At which biaxial strain in the (110) plane does TiNbN2 (P4/mmm) reach a density of 6.882 g/cm³, within 0.010 g/cm³? We determine this by LDA calculations with VASP. In this protocol, the allowed settings are fixed to 0, +0.8, +1.6 and +2.4 %. Intermediate settings cannot be run.

We begin with 0 %, which yields 7.165 g/cm³.

Known from physics: stretching a crystal usually lowers its density. With the current value too high, the search moves to +1.6 % and obtains 6.976 g/cm³.

From a linear estimate through the two most recent runs, the target should lie at about +2.40 %. The next run is at +2.4 %, the nearest available setting, and gives 6.885 g/cm³.

The target is reached within the tolerance after three runs, and the search is complete.